At what share of In replaced by Al does the lattice parameter c of GaIn3Te4 (I-42m) come to 6.62 Å, within 0.02 Å? To find out, we ran PET-OMAD-S calculations in UPET at several settings. Only the settings 0, 33.3, 66.7 and 100 % are available for runs, so the search is limited to these.

The first run, at 100 %, gives 6.55 Å. The first run used the setting at the very end of the range, and its result came out too low. That leaves only the settings on one side of it, so the next run used 66.7 %, which gave 6.63 Å. The result is within the tolerance, which completes the search after two runs.